### Worked example: finding the strain along [001] under uniaxial stress at which Zr2SiPbO8 (I-4m2) reaches a chosen minimum direct gap

In this exercise we ask at which strain along [001] under uniaxial stress the minimum direct gap of Zr2SiPbO8 (I-4m2) reaches 2.18 eV, within 0.01 eV. We answer it with PBE calculations in SIESTA 5.4.2. Keep in mind that the geometries come from an earlier relaxation with PBEsol. The available settings are limited to 0, +0.8, +1.6 and +2.4 %.

At 0 %, the first calculation gives 2.23 eV. We began at one end of the range and got a value above the target. The search can only continue in one direction now. Trying +1.6 % gives 2.13 eV. Drawing a straight line through the last two points, we expect the target near +0.80 %. We run the closest setting, +0.8 %, and get 2.18 eV. We are within the tolerance now, and the search stops.